The task is to find the strain along [100] under uniaxial stress at which La2Ga8Co (P4/mmm) has a density of 6.743 g/cm³, within 0.007 g/cm³. The runs use PET-OMat-S in UPET 0.3.1. The set of possible settings is fixed. It consists of -2, -1, 0, +1 and +2 %.

A first calculation at 0 % yields 6.676 g/cm³. Because stretching a crystal usually lowers its density and the current value is too low, the next setting to try is -2 %. This yields 6.744 g/cm³. This lies within the tolerance. The search ends.